Question: which of 10 crystals of space group P2/c has a formation energy of −0.60 eV/atom, within 0.07 eV/atom? The formation energy is calculated with PBEsol in VASP, one candidate at a time.

Each candidate's volume per atom, as found in earlier calculations, is given in the table.

| candidate | volume per atom (Å³) |
|---|---|
| AgAuSn8 | 24.9 |
| K3SbO4 | 16.2 |
| Ca2Mg4Se3S3 | 20.4 |
| Co4PdPt2Ir | 12.8 |
| TaBi2SbO8 | 15.7 |
| InAgW2O8 | 12.5 |
| Sc3AlN4 | 10.5 |
| YTaS4 | 21.1 |
| TaGaO4 | 10.6 |
| TaNbSb4 | 22.2 |

Guide: among crystals of space group P2/c, earlier results link a larger volume per atom with a higher formation energy in most cases.

Starting with K3SbO4, the calculation gives −1.63 eV/atom. The value falls short of the target, so the choice moves to a larger volume per atom. TaNbSb4 (22.2 Å³) gives −0.26 eV/atom. Drawing a straight line through the last two results gives a volume per atom of about 20.7 Å³. The closest remaining crystal is Ca2Mg4Se3S3, at 20.4 Å³, with −1.60 eV/atom. A linear estimate puts the target at a volume per atom of about 21.7 Å³. YTaS4, at 21.1 Å³, is the nearest remaining candidate and gives −1.40 eV/atom. All four runs are done, and none gives the wanted crystal. By the search rule and the results, its volume per atom should be between 21.1 Å³ and 22.2 Å³, but no untried candidate falls there. The closest result was −0.26 eV/atom, for TaNbSb4.